Finding the strain along [110] under uniaxial stress that gives BN (zinc blende) a wanted density

Question: at what strain along [110] under uniaxial stress is the density of BN (zinc blende) equal to 3.499 g/cm³, within 0.007 g/cm³? Method: PBE calculations with Quantum ESPRESSO. Only the settings -2.4, -1.2, 0, +1.2 and +2.4 % are available for runs.

The search begins at +2.4 %, which gives 3.399 g/cm³. The current value is too low. Since stretching a crystal usually lowers its density, we choose 0 %, and the result is 3.463 g/cm³. A straight line through the last two runs reaches the target at about -1.3 %. The nearest available setting is -1.2 %, which gives 3.496 g/cm³. This is within the tolerance, so the search stops here.